Which of 11 crystals of space group Immm that contain oxygen has a maximum zone-centre phonon frequency without LO shift of 816.2 cm⁻¹, within 10.0 cm⁻¹? The maximum zone-centre phonon frequency without LO shift is calculated with PBEsol in VASP, one candidate at a time. Earlier calculations give the volume per atom of each candidate:

```
candidate  volume per atom (Å³)
Sr2PbO3                   17.26
K2ZnO2                    17.42
Ba2PdO3                   16.97
Si2SnCO8                   8.87
Mg3Cd2O5                  10.90
TiGe3O8                    9.69
Sr2MnO3                   14.34
TiSi2SnO8                  9.54
Ge3SnO8                   10.13
K2MgO2                    17.92
Hf2SnO6                   10.71
```

Earlier results for crystals of space group Immm that contain oxygen show that those with a larger volume per atom mostly have a lower maximum zone-centre phonon frequency without LO shift. This guides the choice. The first candidate is Sr2PbO3, and its maximum zone-centre phonon frequency without LO shift comes out as 487.6 cm⁻¹. Too low. Turning to a smaller volume per atom, the next candidate is Ge3SnO8 (10.13 Å³), which gives 819.0 cm⁻¹. With a result matching 816.2 cm⁻¹, this crystal is the one looked for. It took two runs.